## Search among point defects in crystals that contain oxygen for a wanted substitution energy

Aim: among 10 point defects in crystals that contain oxygen, find one with a substitution energy of 5.14 eV, within 0.20 eV. Candidates are calculated one by one with r2SCAN in the unnamed plane-wave code. Change in volume per atom of each candidate, from earlier calculations:

| candidate | crystal structure | defect | change in volume (%) |
|---|---|---|---|
| LuVO4 | I4_1/amd | P-doped, cell of 36 atoms | 3.25 |
| KNbO3 | Amm2 | Sr-doped, cell of 30 atoms | −1.50 |
| AlHO2 | Pa-3 | N-doped, cell of 32 atoms | 1.87 |
| NbAlO4 | Pbcn | N-doped, cell of 48 atoms | 0.49 |
| La2MgGeO6 | R-3 | In-doped, cell of 40 atoms | 3.29 |
| Ba2ZrTiO6 | Pmm2 | V-doped, cell of 40 atoms | −0.28 |
| BeO | wurtzite | P-doped, cell of 72 atoms | 3.16 |
| Hf3TiO8 | P-43m | Nb-doped, cell of 48 atoms | 0.54 |
| Ca2SnO4 | Pbam | Au-doped, cell of 28 atoms | 0.19 |
| MoO2 | fluorite | P-doped, cell of 48 atoms | 2.72 |

For point defects in crystals that contain oxygen, change in volume per atom and substitution energy have mostly risen together in earlier results: a larger change in volume per atom, a higher substitution energy. Candidates are picked accordingly.

First run on P-doped MoO2: 7.15 eV.

A smaller change in volume per atom should lower the result. Candidate N-doped AlHO2 (1.87 %) gives 5.33 eV.

This crystal is the one sought. Search complete.